Using PBEsol in VASP, I search for the strain along [1-100] under uniaxial stress that gives Zn3Cd2Te4Se (R3m) a volume per atom of 28.95 Å³, with a tolerance of 0.01 Å³. Runs are possible at -2.4, -1.6, -0.8 and 0 %, and at no settings outside this list.

The run at 0 % comes first and gives 29.21 Å³. So far the result has been too high. Stretching a crystal usually gives it more volume, which is why I chose -1.6 % for the next run. The result was 29.03 Å³. A linear estimate from the last two runs puts the target near -2.31 %, so I run at -2.4 %, the closest setting available. It gives 28.94 Å³. The value is within the tolerance, which completes the search in three runs.